The target is a transverse strain of -0.27 % for Si11GeN16 (P1), to within 0.05 %. Runs with r2SCAN in GPAW 26.7.0 at different values of the strain along [001] under uniaxial stress are used to locate it. Only the settings -2, -1, +1 and +2 % were available for the runs.

At -2 %, the starting point, the result is 0.51 %.

With the value too high, the choice of the next setting follows from the fact that a crystal that is stretched in one direction usually shrinks across it. Accordingly, +1 % is tried next, and it yields -0.25 %. Since this matches the target of -0.27 % within the tolerance, no further runs are needed.